Calculations with PBEsol in the unnamed code were used to find at which biaxial strain in the (10-10) plane the maximum zone-centre phonon frequency without LO shift of SrRu2O6 (P-31m) came to 660.8 cm⁻¹, within 0.8 cm⁻¹. The calculations could be set up only at the following settings: -1.6, -0.8, 0, +0.8 and +1.6 %.

A first run was made at 0 %, giving 652.2 cm⁻¹. The value was below the target. With only one run the direction was unknown, so a second run followed at -0.8 %, giving 656.5 cm⁻¹. A linear estimate from the last two runs put the target at about -1.60 %, so the next run was at -1.6 %, the closest setting available. It gave 661.0 cm⁻¹. This met the target within the tolerance. In all, three runs were made.

The runs described above are collected in the table below, in the order in which they were performed.

```json
[
  {"strain (%)": 0, "max. phonon at Γ, no LO shift (cm⁻¹)": 652.2},
  {"strain (%)": -0.8, "max. phonon at Γ, no LO shift (cm⁻¹)": 656.5},
  {"strain (%)": -1.6, "max. phonon at Γ, no LO shift (cm⁻¹)": 661.0}
]
```